# Searching over the biaxial strain in the (001) plane for a target density in Sc5GaN6 (P4/mmm)

The task is to find the biaxial strain in the (001) plane at which Sc5GaN6 (P4/mmm) has a density of 4.830 g/cm³, within 0.010 g/cm³. The calculations are carried out with MACE-MPA-0+D3(BJ) in MACE 0.3.16. The set of available settings is limited to -2, -1, 0, +1 and +2 %.

A first run at -2 % yields 4.900 g/cm³. Our value is too high. It is known that stretching a crystal usually lowers its density, so the search continues with 0 %. This gives 4.768 g/cm³. A straight line through the last two runs reaches the target at about -0.9 %. The nearest available setting is -1 %, which gives 4.834 g/cm³. This result is close enough to the target, so no further runs are needed.